The aim is to identify, among 10 crystals of space group P2, one whose minimum direct gap equals 0.97 eV within 0.20 eV. Each candidate is calculated separately in VASP using LAK. The crystal structures had been relaxed with PBEsol before these calculations were performed.

Each candidate is listed below with its previously known mean atomic mass.

```
candidate   mean atomic mass (u)
SnSiO4                      35.1
InCuW2O8                    56.2
TiSiO4                      23.3
ZnCdW2O8                    56.1
SiGeO4                      27.5
ZrSiO4                      30.6
AuSbTe2O8                   58.5
HfSiO4                      45.1
ZrGePbO6                    51.9
LuScTaNbO8                  51.8
```

In earlier results for crystals of space group P2, those with a higher mean atomic mass have, for the most part, a smaller minimum direct gap. The selection of candidates takes this into account.

1. The search begins with SiGeO4, for which the calculated minimum direct gap is 5.08 eV.
2. That is too high, so the next candidate has a higher mean atomic mass: AuSbTe2O8, at 58.5 u. It gives 1.16 eV.

The deviation from the target is within the tolerance, which identifies this crystal as the one sought.